# Tuning the minimum direct gap of CaClF (P6_3/mmc) by biaxial strain in the (11-20) plane

At what biaxial strain in the (11-20) plane is the minimum direct gap of CaClF (P6_3/mmc) equal to 7.13 eV, within 0.01 eV? We answer with HSE06@PBE runs in GPAW. The structures had been relaxed beforehand with a different method, PBE. Only the settings -1, 0, +1 and +2 % can be used for runs.

We begin at 0 % and obtain 7.17 eV. The value is above the target, but one point gives no direction. A second run at +2 % gives 7.09 eV. A linear estimate gives about +1.0 %. The nearest setting that can be run is +1 %. It gives 7.13 eV. The result meets the target 7.13 eV within the tolerance, so no further run is needed.